### Which biaxial strain in its plane gives WSeS (single layer) the wanted ionisation energy

This search finds the biaxial strain in its plane that gives WSeS (single layer) an ionisation energy of 5.340 eV, within 0.005 eV. Each run is a PBE calculation in GPAW. Only the settings -1, -0.5, 0, +0.5 and +1 % can be computed.

Starting at -1 %, the value is 5.316 eV. Since the first run sat at the edge of the available settings and fell short of the target, the search can move in one direction only. 0 % comes next and yields 5.360 eV. A straight line through the two latest results meets the target near -0.45 %, so the next run uses -0.5 % and gives 5.338 eV. This is within the tolerance, so the search ends.

The table gives every run from this text, in order of execution.

| strain (%) | ionisation energy (eV) |
|---|---|
| -1 | 5.316 |
| 0 | 5.360 |
| -0.5 | 5.338 |